Sought: one of 11 crystals of space group R-3c with a formation energy of -2.8560 eV/atom, within 0.1000 eV/atom. Candidates are calculated one at a time with PBEsol in VASP 6.6.1. The volume per atom of each candidate, known from earlier calculations, is listed below.

<table>
<tr><th>candidate</th><th>volume per atom (Å³)</th></tr>
<tr><td>TaAgO3</td><td>11.97</td></tr>
<tr><td>Zr3C2</td><td>15.08</td></tr>
<tr><td>YGaO3</td><td>10.93</td></tr>
<tr><td>TaCuO3</td><td>10.95</td></tr>
<tr><td>LiBiSe3</td><td>24.07</td></tr>
<tr><td>LaGaO3</td><td>11.70</td></tr>
<tr><td>Sr3LiRuO6</td><td>13.32</td></tr>
<tr><td>NdAlO3</td><td>10.42</td></tr>
<tr><td>Al5Ir</td><td>14.93</td></tr>
<tr><td>Ca4PdS6</td><td>20.79</td></tr>
<tr><td>ScGaO3</td><td>11.53</td></tr>
</table>

For crystals of space group R-3c, earlier results link a larger volume per atom to a higher formation energy in most cases. The choice follows this rule. The first candidate is Sr3LiRuO6, with a formation energy of -2.3214 eV/atom. The value lies above the target, so TaCuO3 is chosen for its smaller volume per atom, 10.95 Å³. It yields -2.0894 eV/atom. The rule of thumb fails for TaCuO3, whose result lies further from the target. The volume per atom is not the only factor. Since the value is too high, the next candidate has a smaller volume per atom: NdAlO3, with 10.42 Å³. Result: -3.3703 eV/atom. The result lies below the target, so YGaO3 is tried next, as its volume per atom is larger (10.93 Å³). It gives -2.7859 eV/atom. This is within the tolerance, and the search stops at this crystal after four runs.